The question considered here is which of 11 films that contain germanium reaches an electron affinity of 4.528 eV to within 0.070 eV. Calculations in GPAW with rSCAN address it, candidate by candidate. The crystal structures used in these calculations had previously been relaxed with PBEsol. Earlier calculations provide the band gap for every candidate. These values are collected below.

```
candidate       crystal structure                               film  band gap (eV)
GeS2(110)                   I-42d                              9.8 Å            2.3
Si2Ge(11-20)                 P3m1                    5.9 Å, H-capped            1.7
Mg4Be2Ge3(111)                  –            11 Å, Be at the surface            0.6
BeGeAs2(11-20)               P3m1                              9.5 Å            0.6
Ge4Br(111)                      –  13 Å, H-capped, Br at the surface            0.5
Ge4H(111)                       –   13 Å, H-capped, H at the surface            0.6
Mg2Ge(111)                      –            11 Å, Mg at the surface            0.8
Ge3Sn(11-20)                 P3m1                    6.2 Å, H-capped            2.0
Si3GeC2(010)                   Cc                             10.1 Å            0.2
GeTe(11-20)                   R3m                             10.4 Å            0.6
SiGe(11-20)                  R-3m                    5.9 Å, H-capped            1.7
```

In selecting candidates, use is made of the observation, based on earlier results for films that contain germanium, that a larger band gap is mostly associated with a smaller electron affinity.

For Mg2Ge(111), the first crystal considered, the electron affinity comes out as 2.678 eV. Since the result falls short of the target, the next candidate is chosen with a smaller band gap. This is Si3GeC2(010), with a band gap of 0.2 eV, and its calculation yields 4.870 eV. Linear estimation from the two latest results indicates a band gap of about 0.3 eV. Of those remaining, Ge4Br(111) (0.5 eV) is the nearest, and it gives 5.226 eV. This departs from the rule of thumb: the result for Ge4Br(111) lies further from the target, so factors other than the band gap must also play a part. Since the result exceeds the target, the next candidate is chosen with a larger band gap. This is Mg4Be2Ge3(111), with a band gap of 0.6 eV, and its calculation yields 4.540 eV. The deviation from the target lies within the tolerance. This crystal is accordingly the one sought, found after four runs.